The question is at which biaxial strain in the (0001) plane the volume per atom of Zr4WC5 (R-3m) reaches 12.80 Å³, within 0.03 Å³. It is answered by calculations with r2SCAN in VASP. At settings other than -1, 0, +1 and +2 %, no runs could be done.

The search begins at 0 %, where the result is 12.43 Å³.

The current result is too low, and stretching a crystal usually gives it more volume. This fixes the side on which the next setting is chosen. At +1 % the calculation gives 12.60 Å³.

By a linear estimate based on the last two runs, the target lies at about +2.2 %. The next run is therefore at +2 %, with the result 12.78 Å³.

The value 12.78 Å³, obtained at +2 %, meets the target after three runs.